Using GPAW with HSE06@PBE, we calculate the minimum direct gap of 15 crystals that contain tellurium, one at a time, looking for a value of 1.763 eV within 0.060 eV. The crystal structures had been relaxed with r2SCAN+D3(BJ) before these calculations were carried out. The mean atomic mass needs no calculation, as it is known for all candidates. It is shown in the table below.

```
candidate   structure  mean atomic mass (u)
TeCl2          rutile                    66
TeBr2          rutile                    96
W4TeSe4S3        P3m1                   106
SbTeI          P2_1/c                   125
BiTeCl         P6_3mc                   124
GaTeCl           Pnnm                    78
AsPTe3           C2/m                    98
GeSnBi4Te8         Cm                   146
Ga8Te4Se3S       P3m1                    84
Sb4Te2Se3S         Cm                   101
As2TeS2        I4_1md                    68
In3TeSeS           Cm                    97
W2Te2SeS         P3m1                   122
BiSb3Te5Se         Cm                   129
TeI2           rutile                   127
```

Among crystals that contain tellurium, a higher mean atomic mass has mostly gone with a smaller minimum direct gap in earlier results. This helps us decide which candidate to try.

1. We start with SbTeI. Its minimum direct gap is calculated to be 1.417 eV.
2. This is too low, so the next candidate should have a lower mean atomic mass: W2Te2SeS, with 122 u. It gives 1.518 eV.
3. The value lies below the target, and the next choice is therefore W4TeSe4S3, with a lower mean atomic mass of 106 u. Its result is 1.154 eV.
4. Against expectation, the result for W4TeSe4S3 is further from the target. This shows that the mean atomic mass alone does not determine the outcome. We continue the search. To bring the value up, we pick a crystal with a lower mean atomic mass: Ga8Te4Se3S, at 84 u. This gives 0.773 eV.
5. The rule of thumb fails here: Ga8Te4Se3S lies further from the target than before. The mean atomic mass is not all that counts, and the search continues. Since the value is too low, we try TeCl2, whose mean atomic mass is lower at 66 u. The result is 1.749 eV.

This is the crystal we were looking for, so the search stops here.